### Searching films with (100) faces for a chosen density of states near the Fermi level

We have 14 films with (100) faces. We want one whose density of states near the Fermi level is 0.93 states/eV per atom, give or take 0.04 states/eV per atom. Candidates are calculated one by one with PBE in VASP 6.6.1.

Each candidate's mean nearest-neighbour distance is already known from earlier work. Here they are.

| candidate | crystal structure | film | mean nearest-neighbour distance (Å) |
|---|---|---|---|
| TiNi4W(100) | C2/m | 3.9 Å | 2.5770 |
| Ni3Pd(100) | Pmmn | 8.4 Å | 2.5134 |
| Fe2Ni2Pt(100) | – | 7 Å, Pt at the surface | 2.4735 |
| CaMnSi(100) | P4/nmm | 7.9 Å | 2.5448 |
| CoCu(100) | C2/m | 14.4 Å | 2.4216 |
| VWN2(100) | Imm2 | 4.2 Å | 2.0245 |
| TiIrO4(100) | I-4m2 | 7.7 Å | 1.9066 |
| TiNiSi(100) | P4/nmm | 9.0 Å | 2.4082 |
| VNi4Mo(100) | C2/m | 4.2 Å | 2.4532 |
| TaRuN(100) | P4/nmm | 7.6 Å | 2.1256 |
| Ni2Si(100) | Pnma | 5.0 Å | 2.3093 |
| CoNi3Si4(100) | – | 8 Å, Si at the surface | 2.2931 |
| Al2NiPt(100) | Pmn2_1 | 6.2 Å | 2.4719 |
| TiTaSiGe(100) | Pmmn | 5.4 Å | 2.5596 |

We use a rule from earlier results for films with (100) faces. A larger mean nearest-neighbour distance usually comes with a higher density of states near the Fermi level. This guides the choice.

We begin with CoNi3Si4(100). It gives 0.48 states/eV per atom.

A larger mean nearest-neighbour distance should bring the value up. So we try Ni3Pd(100), at 2.5134 Å. The result is 2.04 states/eV per atom.

A straight line through the last two results puts the target at a mean nearest-neighbour distance of about 2.3566 Å. Of the candidates left, Ni2Si(100) comes nearest, at 2.3093 Å, and it gave 0.73 states/eV per atom.

Drawing a straight line through the last two results suggests a mean nearest-neighbour distance of about 2.3405 Å. Next is TiNiSi(100), which comes nearest with 2.4082 Å. It returns 0.94 states/eV per atom.

So this crystal is the one sought. We stop here.